This entry searches 14 crystals of the CsCl type for a phonon-limited resistivity at 300 K of 15.40 μΩ cm. A deviation of 0.90 μΩ cm is accepted. Each candidate is calculated in turn with r2SCAN in the unnamed code.

Each candidate has a Fermi velocity from earlier calculations. These values are collected in the table.

| candidate | mean Fermi velocity (×10⁵ m/s) |
|---|---|
| ScAl | 5.03 |
| ScRu | 5.91 |
| NaSr | 6.68 |
| ZrOs | 9.71 |
| LiPd | 8.30 |
| NbMo | 8.67 |
| LuAg | 6.54 |
| WMo | 6.58 |
| BeNi | 4.33 |
| VW | 5.78 |
| NbW | 7.95 |
| LiZr | 3.33 |
| TaV | 4.41 |
| YAu | 6.87 |

The choice of candidate follows a rule for crystals of the CsCl type. In earlier results, a higher Fermi velocity mostly came with a lower phonon-limited resistivity at 300 K.

First, ZrOs is calculated. It gives 4.19 μΩ cm. The target is higher. Hence NbW is tried, whose Fermi velocity is lower at 7.95 ×10⁵ m/s. Its value is 4.68 μΩ cm. This is below the target. The next candidate should have a lower Fermi velocity. The choice is LuAg (6.54 ×10⁵ m/s), which gives 13.86 μΩ cm. The value is too low. The search moves to a lower Fermi velocity. For ScRu, with 5.91 ×10⁵ m/s, the result is 6.69 μΩ cm. The result for ScRu moved away from the target. This runs against the rule of thumb. So the Fermi velocity is not all that counts. The search goes on. A result that is too low calls for a lower Fermi velocity. The candidate TaV has 4.41 ×10⁵ m/s. It yields 21.17 μΩ cm. The linear estimate from the last two results is a Fermi velocity of roughly 5.01 ×10⁵ m/s. ScAl, with 5.03 ×10⁵ m/s, is the closest of those left, and its result is 14.81 μΩ cm. This result meets the target of 15.40 μΩ cm. The search ends with this crystal.